# The ionisation energy across films with (11-20) faces: a search for a set value

The task is to find which of 9 films with (11-20) faces has an ionisation energy of 5.8 eV, within 0.1 eV. The ionisation energy is calculated for one candidate at a time with PBEsol in GPAW 26.7.0.

The candidates and their band gap, known from earlier calculations, are as follows.

| candidate | crystal structure | film | band gap (eV) |
|---|---|---|---|
| Al2AsP(11-20) | P3m1 | 5.9 Å | 1.0 |
| Zn5Si5Te2C5S3(11-20) | – | 8 Å, Te at the surface | 0.6 |
| InAuSe2(11-20) | R3m | 6.5 Å | 0.4 |
| ZnGeN2(11-20) | R3m | 9.6 Å | 0.3 |
| MgTe(11-20) | wurtzite | 6.8 Å | 2.7 |
| ZnSiN2(11-20) | R3m | 7.6 Å | 1.3 |
| Ge3Pb(11-20) | P3m1 | 4.2 Å | 0.4 |
| InBP2(11-20) | P3m1 | 7.2 Å | 0.5 |
| InCuSe2(11-20) | P3m1 | 6.1 Å | 0.6 |

Within films with (11-20) faces, earlier results associate a larger band gap mostly with a higher ionisation energy, which guides the choice.

Ge3Pb(11-20) is calculated first. Its ionisation energy is 4.7 eV.

As the result lies below the target, MgTe(11-20) is chosen next for its larger band gap of 2.7 eV. It yields 5.8 eV.

With this result the target of 5.8 eV is met within the tolerance, and the search among the crystals ends here.